r2SCAN calculations in VASP, one candidate at a time, seek a shear modulus of 73.4 GPa (within 2.0 GPa) among 9 crystals of space group P312. Earlier calculations provide the mean nearest-neighbour distance of every candidate, listed below.

| candidate | mean nearest-neighbour distance (Å) |
|---|---|
| GaBiSeO6 | 1.892 |
| TaPbAsO6 | 1.942 |
| Ta6CN2 | 2.164 |
| GaBiTeO6 | 1.986 |
| TaAl10W | 2.750 |
| PbSbAsO6 | 1.947 |
| GaBiSO6 | 1.791 |
| NbPbAsO6 | 1.943 |
| Al10WMo | 2.735 |

Among crystals of space group P312, those with a larger mean nearest-neighbour distance have mostly had a higher shear modulus in earlier results, and the choice of candidates follows this. Al10WMo comes first and gives 108.6 GPa. The result is too high, so Ta6CN2 follows, with a smaller mean nearest-neighbour distance of 2.164 Å. It yields 156.1 GPa. The result for Ta6CN2 moved away from the target, against the rule of thumb, so mean nearest-neighbour distance is not all that counts. The search goes on. Since the value is too high, the search moves to a smaller mean nearest-neighbour distance: GaBiSeO6 (1.892 Å), giving 72.1 GPa. This crystal meets the target 73.4 GPa within the tolerance and ends the search after three runs.